The search concerned 9 crystals that contain oxygen. A minimum direct gap of 0.942 eV, with a tolerance of 0.100 eV, was to be found, and the candidates were calculated one at a time at the PBEsol level with SIESTA. From earlier calculations, the following values of volume per atom are available for the candidates.

```
candidate  structure  volume per atom (Å³)
Sr2PbO4       I4/mmm                16.451
YIn2Cu3O6       C2/m                14.355
ZrHf3O8         Cmmm                10.749
BaCu2O2     I4_1/amd                16.085
HfTiO4          Pnc2                11.131
Li2HfO3         C2/m                10.558
ZnIn2O4         Pnma                12.862
W2MoO9          Cmmm                15.063
HfSiO4        P2_1/c                 9.952
```

Earlier results for crystals that contain oxygen show that those with a larger volume per atom mostly have a smaller minimum direct gap. This is used to guide the choice of candidates. HfSiO4 was calculated first, yielding a minimum direct gap of 3.036 eV. The value exceeds the target. Accordingly, YIn2Cu3O6, whose volume per atom is larger at 14.355 Å³, was calculated next and yielded 1.048 eV. Drawing a straight line through the previous two results pointed to a volume per atom of about 14.590 Å³. Among those left, W2MoO9 (15.063 Å³) was closest. Its result was 0.930 eV. This crystal is therefore the one that was sought, and the search is ended.